## Finding the pressure that gives AuBiCl4 (Cmmm) a chosen volume per atom

Here the pressure serves as the setting to be tuned. The goal is a volume per atom of 27.4 Å³ for AuBiCl4 (Cmmm), within 0.2 Å³, as calculated with PBE+D3(BJ) in the unnamed code. The calculations are available only at the following settings: 0, 1.5, 3 and 6 GPa.

The initial setting is 0 GPa. It gives 28.8 Å³. The value obtained so far was too high. It is known that pressure lowers the volume per atom. The next run therefore used 1.5 GPa, on the side this points to. It gave 27.3 Å³. The result meets the target of 27.4 Å³ within the tolerance. No further run is needed, and the search ends after two runs. The setting for exactly 27.4 Å³, interpolated between the runs, is about 1.40 GPa.